## Setting the biaxial strain in the (100) plane to match a wanted mean nearest-neighbour distance for HfCoNiSi2 (I-4m2)

Goal of this workflow: a mean nearest-neighbour distance of 2.3810 Å (within 0.0006 Å) for HfCoNiSi2 (I-4m2), reached by adjusting the biaxial strain in the (100) plane. Each run is a PET-OMat-S calculation in UPET 0.3.1. You can choose from -1.5, -0.75, 0, +0.75 and +1.5 %. Other settings cannot be run.

We start at 0 % and get 2.3797 Å. So far the value is too low, and stretching a crystal usually moves its atoms apart. That points to +1.5 % as the next setting, and it gives 2.3833 Å. A linear estimate from the last two runs suggests +0.54 %. The nearest setting on offer is +0.75 %, and it gives 2.3813 Å. The result falls within the tolerance, which completes the search.

Every run so far appears in the table below, in the order in which it was made.

| strain (%) | mean nearest-neighbour distance (Å) |
|---|---|
| 0 | 2.3797 |
| 1.5 | 2.3833 |
| 0.75 | 2.3813 |